Looking for the strain along [001] under uniaxial stress that puts the density of WGe2 (I4/mmm) at 12.31 g/cm³ to within 0.01 g/cm³, using PBEsol calculations in VASP. The available settings are limited to -1.5, -0.75, 0, +0.75 and +1.5 %, and the answer must be sought among these.

We started at 0 % and got 12.20 g/cm³.

With the value too low and knowing that stretching a crystal usually lowers its density, we step over to −1.5 %. That run gives 12.31 g/cm³.

That matches 12.31 g/cm³ within the tolerance. Search finished.